Tuning the mean nearest-neighbour distance of Co4Cu3Ag (I4/mmm) by strain along [001] under uniaxial stress

Exercise: at which strain along [001] under uniaxial stress does the mean nearest-neighbour distance of Co4Cu3Ag (I4/mmm) reach 2.492 Å, within 0.001 Å? Calculations with PBE in Quantum ESPRESSO answer this. Runs are possible only at 0, +0.8, +1.6 and +2.4 %.

Start at 0 %: the result is 2.512 Å. Result of the first run: too high, at the end of the range. Hence the search continues on the one remaining side, with +1.6 %, which gives 2.500 Å.

The last two runs, joined by a straight line, meet the target at about +2.67 %. At +2.4 %, the nearest setting, the result is 2.493 Å. This is within the tolerance, and the search stops here, after three runs.